# Finding the strain along [111] under uniaxial stress that gives Zr3Cu (Cu3Au type) a target mean nearest-neighbour distance

This page tracks a search for the strain along [111] under uniaxial stress that brings the mean nearest-neighbour distance of Zr3Cu (Cu3Au type) to 3.0537 Å within 0.0010 Å, with each run done in SIESTA 5.4.2 at the revPBE level. The calculations can only be carried out at -1.5, -1, -0.5 and 0 %, so the answer has to come from among these settings.

The first run, at 0 %, gives 3.0703 Å. Our current value is too high. Physics points the way here: stretching a crystal usually moves its atoms apart. Following that, we moved to -1 % and obtained 3.0537 Å. That is close enough to the target of 3.0537 Å, and no further runs are needed.